**Finding the share of Si replaced by Ti that gives SiO2 (P6_3/mmc) a chosen density**

At which share of Si replaced by Ti does SiO2 (P6_3/mmc) reach a density of 1.829 g/cm³, within 0.006 g/cm³? We answer this with PBEsol calculations in Quantum ESPRESSO 7.5. Runs can only be done at 0, 25, 50, 75 and 100 %.

First, at 50 %: 1.883 g/cm³.

Too high so far. To find the right direction, a second run at 100 % is made, giving 1.830 g/cm³. This lies within the tolerance of the target, so the search ends after two runs.